### Search over thickness of a film with (110) faces for the wanted work function of LiInO (P4/mmm)

We want the thickness of a film with (110) faces at which the work function of LiInO (P4/mmm) comes to 4.04 eV, give or take 0.01 eV, and we are finding it with LDA in VASP. We can carry out the calculations at 4.1, 6.2, 8.3 and 10.4 Å, and at no other settings.

First up is the run at 6.2 Å, which gives 4.12 eV. Since the value is too high and one run can't show the direction, we checked 10.4 Å as well, which gives 4.24 eV.

That moved us away from the target, so we turned around and ran 4.1 Å, which gives 4.04 eV. This is close enough to the target of 4.04 eV, and we stop after three runs.